# Screening crystals of two elements for minimum direct gap

Calculations with HLE17 in VASP 6.6.1, carried out for one candidate at a time, are used to find which of 12 crystals of two elements has a minimum direct gap of 1.8 eV within 0.2 eV. The crystal structures were relaxed beforehand with HSE06. The table below lists the candidates together with their known mean atomic mass.

| candidate | structure | mean atomic mass (u) |
|---|---|---|
| In2O3 | R-3c | 55.53 |
| HfO2 | P4_2/nmc | 70.16 |
| SiC | P3m1 | 20.05 |
| TiO2 | Pnma | 26.62 |
| GeO2 | I-42d | 34.88 |
| YN | rock salt | 51.46 |
| SiO2 | P3_221 | 20.03 |
| ZnTe | wurtzite | 96.49 |
| SiO2 | I-42d | 20.03 |
| ZnTe | P6_422 | 96.49 |
| ZrO2 | P2_1/c | 41.07 |
| SnO2 | rutile | 50.24 |

In earlier work on crystals of two elements, crystals with a higher mean atomic mass were mostly found to have a smaller minimum direct gap. The search uses this tendency to select candidates.

TiO2 is taken first and gives 2.7 eV.

A result above the target calls for a crystal with a higher mean atomic mass. The next candidate, GeO2 (34.88 u), gives 4.8 eV.

Contrary to the guide, the result for GeO2 lies further from the target. The mean atomic mass alone does not decide the outcome, so the search proceeds. Since the result is too high, HfO2 is chosen next for its higher mean atomic mass (70.16 u). Its calculation yields 5.0 eV.

For HfO2, the value departs from the target rather than approaching it. The mean atomic mass thus accounts for only part of the variation, and further candidates are needed. A result above the target calls for a crystal with a higher mean atomic mass. The next candidate, ZnTe (wurtzite) (96.49 u), gives 1.8 eV.

This crystal is therefore the one sought, and the search ends.